Among 10 crystals that contain silicon, we looked for a shear modulus of 34.72 GPa, within 3.00 GPa. The shear modulus was computed with LDA in Quantum ESPRESSO 7.5 for one candidate at a time. We list below the formation energy of each candidate. The values come from earlier calculations.

<table>
<tr><th>candidate</th><th>structure</th><th>formation energy (eV/atom)</th></tr>
<tr><td>VRuSi</td><td>half-Heusler</td><td>-0.247</td></tr>
<tr><td>SiGe</td><td>NiAs type</td><td>0.290</td></tr>
<tr><td>Cu2HgSiS4</td><td>I-42m</td><td>-0.521</td></tr>
<tr><td>TiSi4C5</td><td>R3m</td><td>-0.194</td></tr>
<tr><td>FeSi</td><td>CsCl type</td><td>-0.689</td></tr>
<tr><td>CoPtSi</td><td>half-Heusler</td><td>-0.580</td></tr>
<tr><td>Mg2SiGeO6</td><td>R3</td><td>-2.831</td></tr>
<tr><td>TiSi</td><td>Cmmm</td><td>-0.631</td></tr>
<tr><td>SiGe</td><td>P3m1</td><td>0.015</td></tr>
<tr><td>SiSn</td><td>Pmma</td><td>0.145</td></tr>
</table>

For crystals that contain silicon, earlier results show that the shear modulus is mostly lower where the formation energy is higher. The search made use of this. SiGe (P3m1) was calculated first. It gives 58.62 GPa. To lower the result, we chose SiGe (NiAs type), whose formation energy is higher (0.290 eV/atom). This gives 30.79 GPa. A straight line through the last two results puts the target at a formation energy of about 0.251 eV/atom. Of the remaining candidates, SiSn comes nearest (0.145 eV/atom). It gives 34.86 GPa. This is the crystal that was sought.